# Choosing the share of As replaced by P that gives AlAs (zinc blende) a wanted Grüneisen parameter

This search concerns AlAs (zinc blende) and its Grüneisen parameter. The target is 0.450, with a tolerance of 0.004. The setting to vary is the share of As replaced by P, and the runs use PBEsol in VASP. The only settings that can be computed are 0, 25, 50, 75 and 100 %.

The search starts at 0 %. The result is 0.529. With the starting setting at the edge of what is available and its result above the target, the search can only proceed in one direction. It moves to 25 %, where the calculation returns 0.517. The last step moved toward the target but fell short. So the next setting is 50 %, further along. The result is 0.492. A straight line through the last two runs reaches the target at about 92 %. The nearest available setting is 100 %. It gives 0.449. The result falls inside the tolerance. The search is complete.